For Ga2Ge2Te5 (P-3m1), we seek the biaxial strain in the (0001) plane at which the density equals 6.178 g/cm³ within 0.020 g/cm³, using r2SCAN+rVV10 calculations in the unnamed code. For reference, the available settings are -2.4, -1.2, 0, +1.2 and +2.4 %, and no others.

The first run, at 0 %, gives 6.345 g/cm³. The current value is too high. From physics, stretching a crystal usually lowers its density, so the search steps to +1.2 %. This gives 6.261 g/cm³. A linear estimate based on the two most recent runs points to about +2.4 %. Running at the nearest setting, +2.4 %, gives 6.185 g/cm³. With this, the target of 6.178 g/cm³ is reached within the tolerance, and no further runs are needed.